### Finding a crystal with a set effective hole mass among crystals of space group Imm2

This search runs through 15 crystals of space group Imm2 one by one. It stops at an effective hole mass of 1.240 mₑ, within 0.080 mₑ. All calculations use PBE in GPAW. Earlier calculations supply the minimum direct gap for each candidate. The table below gives them.

| candidate | minimum direct gap (eV) |
|---|---|
| Zn4HgTe5 | 0.6 |
| SrTiAl2O6 | 2.1 |
| Al3AsP2 | 1.6 |
| SnPb4Te4Se | 0.4 |
| ZrTiPb2O6 | 2.8 |
| Al2GaAs3 | 1.2 |
| HfTi2GeO8 | 1.5 |
| Al3SbAsP | 1.1 |
| MgHfAl2O6 | 3.9 |
| HfTi2SnO8 | 1.8 |
| SiGe2 | 0.7 |
| ZrTi2SnO8 | 1.8 |
| AlGaInAs3 | 0.3 |
| MgPb2SeS2 | 1.1 |
| SiGeC14 | 1.5 |

For crystals of space group Imm2, minimum direct gap and effective hole mass tend to rise together. Earlier results show a larger minimum direct gap mostly paired with a larger effective hole mass. This steers the choice. SiGe2 is calculated first. It gives 0.089 mₑ. Too low. SrTiAl2O6, with a larger minimum direct gap of 2.1 eV, comes next. It yields 1.269 mₑ. SrTiAl2O6 meets the target with 1.269 mₑ. The search took two runs.